PBEsol calculations in GPAW are run on 8 crystals of space group I-4, one at a time, until one shows a Debye temperature of 150.29 K within 7.00 K.

The table lists the volume per atom of each candidate, taken from earlier calculations.

\begin{tabular}{lr}
\hline
candidate & volume per atom (Å³) \\
\hline
LiIn2AgTe4 & 32.5 \\
GaAuHg2Te4 & 32.0 \\
AlAsO4 & 16.4 \\
ZnAg2SiS4 & 20.2 \\
AlSbO4 & 19.1 \\
BeCdGe2As4 & 22.2 \\
AlPO4 & 15.6 \\
ZnGaInTe4 & 30.9 \\
\hline
\end{tabular}

The choice follows a trend from earlier results for crystals of space group I-4: where the volume per atom is larger, the Debye temperature is mostly lower.

The search starts with ZnAg2SiS4, which yields 265.51 K. The result lies above the target. A crystal with a larger volume per atom comes next, ZnGaInTe4 (30.9 Å³), and gives 189.69 K. This is too high, so the next candidate has a larger volume per atom: LiIn2AgTe4, at 32.5 Å³. It gives 156.83 K. This crystal is the one that was looked for, so the search ends after three runs.